The aim was to find which of 12 crystals that contain niobium has a formation energy of -2.7158 eV/atom, within 0.0700 eV/atom. Candidates were calculated one after another using vdW-DF-cx in SIESTA.

For each candidate, the mean nearest-neighbour distance has been calculated previously. The values are collected below.

```
candidate            mean nearest-neighbour distance (Å)
Hf2NbN3 (Immm)                                     2.224
LiNbCl6 (R-3)                                      2.394
NbIr (P4/mmm)                                      2.789
NbO2 (rutile)                                      2.016
Nb2Al3Ni (P6_3/mmc)                                2.562
TaNbW2 (P4/mmm)                                    2.785
Ti3NbSi4 (Pm)                                      2.487
NbAuSe2O7 (Cmcm)                                   1.876
NaLiNbS2 (P3m1)                                    2.551
NbCo6Si2Ge4 (P-6m2)                                2.409
Nb3Zn (Pmm2)                                       2.660
TiTa2Nb2N5 (R-3m)                                  2.175
```

Earlier results for crystals that contain niobium show that those with a larger mean nearest-neighbour distance mostly have a higher formation energy. This trend guides the choice of candidates.

The first calculation, for LiNbCl6, gave -1.6793 eV/atom. The value was too high. The next candidate, NbO2, has a smaller mean nearest-neighbour distance of 2.016 Å, and it gave -2.7319 eV/atom. It is therefore the crystal that was looked for. The search required two runs.